A search among crystals of space group Pnma for a given band gap on the k-point mesh

Goal: find, among 8 crystals of space group Pnma, a crystal whose band gap on the k-point mesh is within 0.1 eV of 1.9 eV. The band gap on the k-point mesh of each candidate is calculated separately with PBE+U in VASP. Zero stands for any gap under 0.1 eV.

The mean atomic mass of each candidate is known in advance:

| candidate | mean atomic mass (u) |
|---|---|
| CaMnSiO4 | 26.7 |
| LuVO3 | 54.8 |
| GdCoGe | 96.3 |
| EuMnS2 | 67.8 |
| Fe2SiO4 | 29.1 |
| LiFeSiO4 | 22.1 |
| NiTeO3 | 46.9 |
| LiMnCuO2 | 31.5 |

Earlier results for crystals of space group Pnma show that those with a higher mean atomic mass mostly have a smaller band gap on the k-point mesh. This guides the choice of candidates. Candidate 1, EuMnS2, yields 1.2 eV. Since the value is below the target, the next candidate has a lower mean atomic mass: LuVO3 at 54.8 u, giving 2.0 eV. This crystal fits the requirement within the tolerance, which completes the search after two runs.